Finding the pressure that gives BaClF (P4/nmm) the wanted longitudinal speed of sound

We look for the pressure at which BaClF (P4/nmm) has a longitudinal speed of sound of 4.63 km/s, within 0.03 km/s, and run PBEsol calculations in Quantum ESPRESSO to find it. Only 0, 1.5, 3 and 6 GPa are available as settings for the runs.

Our first run uses 0 GPa and returns 4.01 km/s. We begin at the edge of the range and get a value that is too low. This leaves one direction open, so we continue with 3 GPa and obtain 4.35 km/s.

The linear estimate from the last two runs points to about 5.5 GPa, so we run the nearest setting, 6 GPa, and get 4.62 km/s. With this result inside the tolerance, the search is complete.